## Screening crystals that contain strontium for a prescribed effective electron mass

This search goes through 10 crystals that contain strontium to find an effective electron mass of 0.26 mₑ within 0.01 mₑ. The calculations use MS2 in VASP, one candidate at a time. The geometries used here come from an earlier relaxation with r2SCAN.

The table below gives the minimum direct gap of each candidate. All values come from earlier calculations.

```
candidate  structure  minimum direct gap (eV)
BaSrZr2O6     P4/mmm                      3.9
Sr2Si           Pnma                      0.6
SrCaZr2O6       Cmmm                      3.7
Sr2Ge           Pnma                      0.6
Sr2ZrPbO6      Fm-3m                      3.1
BaSrTi2O6     P4/mmm                      2.4
BaSrHf2O6       Imm2                      4.1
Sr2HfPbO6      Fm-3m                      2.9
BaSrHf2O6     P4/mmm                      4.2
Sr2Sn           Pnma                      0.4
```

Among crystals that contain strontium, a larger minimum direct gap mostly goes with a larger effective electron mass. This is known from earlier results. We use it to choose the next candidate.

1. The first candidate is BaSrZr2O6, with an effective electron mass of 0.51 mₑ.
2. The value lies above the target. The next choice is Sr2Si, with a smaller minimum direct gap of 0.6 eV. It gives 0.26 mₑ.

This value is within the tolerance. The search ends with this crystal, after two runs.